## Locating a given minimum direct gap among crystals that contain potassium

This entry documents a search among 12 crystals that contain potassium for a minimum direct gap of 5.482 eV (tolerance 0.200 eV), evaluating candidates individually with MS2 in GPAW 26.7.0. Prior to these calculations, all structures had been relaxed using PBEsol.

The following table gives the known mean atomic mass for all candidates.

| candidate | structure | mean atomic mass (u) |
|---|---|---|
| K3Sb | Fm-3m | 60 |
| KLaTi2O6 | Fm-3m | 37 |
| K4ZnAsP | R3m | 47 |
| KNaLi2Te2 | Pmma | 55 |
| KYS2 | R-3m | 48 |
| KNa2TlF6 | Fm-3m | 40 |
| KNa2ScF6 | Fm-3m | 24 |
| KNa2AlF6 | Fm-3m | 23 |
| KScTi2O6 | P4/mmm | 28 |
| KLaTi2O6 | P4/mmm | 37 |
| KNa2IrF6 | Fm-3m | 39 |
| KAlF4 | Cmmm | 24 |

Earlier results for crystals that contain potassium show that those with a higher mean atomic mass mostly have a smaller minimum direct gap. This guides the choice of the next candidate.

The first candidate is KYS2, with a minimum direct gap of 3.426 eV. This result is too low. A crystal with a lower mean atomic mass is therefore next. This is KLaTi2O6 (P4/mmm), with a mean atomic mass of 37 u. It gives 2.486 eV. KLaTi2O6 (P4/mmm) moved the result away from the target, showing that the mean atomic mass is not all that matters. Since the result is below target, KNa2AlF6 is chosen for its lower mean atomic mass of 23 u. It gives 5.686 eV. As the result exceeds the target, the next candidate should have a higher mean atomic mass. KNa2ScF6, with 24 u, yields 5.479 eV. The result is close enough to 5.482 eV, so this is the crystal that was looked for. The search took four runs.